Sought: the share of Si replaced by Sn at which the density of TiSi3O8 (P3m1) reaches 2.424 g/cm³, within 0.030 g/cm³. This is answered by calculations with MACE-MPA-0 in MACE 0.3.16. No settings other than 0, 33.3, 66.7 and 100 % are available for runs.

At 0 %, the first result is 1.898 g/cm³.

An extreme setting was used first and produced a result below the target. Only one side of the range is left to search. 66.7 % gave 2.438 g/cm³.

This is within the tolerance of the target, and the search ends.